Searching crystals that contain tantalum for a wanted volume per atom

Which of 11 crystals that contain tantalum has a volume per atom of 17.991 Å³, within 0.300 Å³? We calculate the volume per atom for one candidate at a time. Each run uses PET-OMAD-S in UPET.

We already have the mean atomic mass of each candidate. The table shows these values.

| candidate | structure | mean atomic mass (u) |
|---|---|---|
| TaNbC2 | Pm | 74.5 |
| TiTaRu2 | P-6m2 | 107.7 |
| Ta5NbSb2 | P-4m2 | 155.1 |
| Ta2NbCN2 | Pm | 82.5 |
| TaNbCu6Te8 | P-42m | 104.7 |
| TaNbMo2 | P4/mmm | 116.4 |
| TaW2 | I4/mmm | 182.9 |
| TaBeSi | P6_3/mmc | 72.7 |
| Sc3Ta3AlGaN2 | Amm2 | 80.2 |
| TaNb3O8 | Cmmm | 49.0 |
| Ta3WC4 | R-3m | 96.8 |

We know something about crystals that contain tantalum from earlier results. Their mean atomic mass and volume per atom mostly rise together. So a candidate with a higher mean atomic mass likely has a larger volume per atom. TaBeSi is calculated first. Its volume per atom is 12.679 Å³. This is too low. So we pick a crystal with a higher mean atomic mass: TaNbMo2, with 116.4 u. It gives 16.298 Å³. We are below the target. Next is Ta5NbSb2, with a higher mean atomic mass of 155.1 u. Its result is 17.978 Å³. The result is close enough to the target. This crystal is the answer.